Which of 13 crystals that contain strontium had a shear modulus of 116 GPa, within 4 GPa? We calculated one candidate after another with r2SCAN in the unnamed code.

The formation energy of each candidate was known from earlier calculations:

```
candidate           formation energy (eV/atom)
BaSrCu2Ge6 (Amm2)                       −0.353
SrCaTi2O6 (Fm-3m)                       −3.419
BaSrCa2Sb2O (Imm2)                      −1.827
SrGe2PbO6 (P4/mmm)                      −1.956
Sr2HfGeO6 (Fm-3m)                       −3.080
BaSrHfTiO6 (Pmmm)                       −3.518
Sr2MgBiO6 (Fm-3m)                       −2.140
SrBiSbO6 (P312)                         −1.783
SrMnTeO6 (P312)                         −2.052
BaSrHfTiO6 (Pmm2)                       −3.526
Sr2AgSbO6 (I4/m)                        −1.914
SrWO4 (I4_1/amd)                        −2.843
Sr3Cu2PbO6 (P-1)                        −1.972
```

For crystals that contain strontium, a higher formation energy had mostly come with a lower shear modulus in earlier results, so the search followed that trend.

We started with SrBiSbO6, which gave 43 GPa.

The result was below the target, so SrCaTi2O6 came next, at a lower formation energy of −3.419 eV/atom. It gave 120 GPa.

This was the crystal being looked for, and the search ended there.